We look for an effective electron mass of 0.126 mₑ, within 0.030 mₑ, among 10 crystals of four elements. Each candidate is calculated in turn with r2SCAN in GPAW 26.7.0.

Earlier calculations give the following values of band gap for the candidates.

```
candidate    structure  band gap (eV)
Cd8TeSe4S3        P3m1           1.16
Pb7Te3Se3S          Cm           0.76
Sc3Al2InN6          C2           1.74
ZrHfTi2O8         P422           3.40
Y3BiSe2O4         Amm2           2.17
ZrSnPb2O6         Pmm2           3.17
VIn2PO8           Amm2           3.55
Y3Sc2Al3N8          Cm           1.68
Tl3AsSe2S           Cm           0.93
Cs4Ni3HgF12       R-3m           2.13
```

Earlier results for crystals of four elements show that those with a larger band gap mostly have a larger effective electron mass. This guides the choice of the next candidate. Candidate 1 is VIn2PO8. The calculation gives 0.581 mₑ. That is above the target, so the next candidate has a smaller band gap: ZrSnPb2O6, at 3.17 eV. It gives 0.352 mₑ. Above the target. Next is Y3BiSe2O4, with a band gap of 2.17 eV, which is smaller. The calculation gives 0.930 mₑ. The calculation for Y3BiSe2O4 moved away from the target. The band gap does not decide everything, and the search continues from here. Since the value lies above the target, we take Cd8TeSe4S3, whose band gap is smaller at 1.16 eV. Its result is 0.114 mₑ. This crystal is the one that was looked for, so the search stops here.